Using GPAW 26.7.0 and PBEsol, we sought the biaxial strain in the (0001) plane at which the in-plane stress of Al5GaP6 (P31m) comes to −1.61 GPa, with a tolerance of 0.30 GPa. The possible settings are -1.6, -0.8, +0.8 and +1.6 %, and no others.

At −1.6 %, the starting value is −3.16 GPa. So far the result is too low, and more stretching needs more tensile stress. The search therefore moves to −0.8 %, with −1.55 GPa. That is within tolerance, so no further run is needed. The search took two runs.